I want to know at which share of As replaced by Sb the density of BAs (zinc blende) comes to 5.386 g/cm³, within 0.050 g/cm³. To find out, I run PBE calculations in Quantum ESPRESSO. I can only run the calculation at the following settings: 0, 25, 50, 75 and 100 %.

I begin at 100 %, which gives 6.003 g/cm³. Since I began at an extreme setting and the value was too high, every remaining candidate lies on one side of it. I therefore move to 50 % and obtain 5.622 g/cm³. The linear estimate from the last two runs puts the target at about 19 %. The nearest setting I can use is 25 %, and there I get 5.376 g/cm³. That meets the tolerance, and the search is complete.

The following table gives all of these runs in the order in which I made them.

```
share replaced (%)  density (g/cm³)
100                           6.003
50                            5.622
25                            5.376
```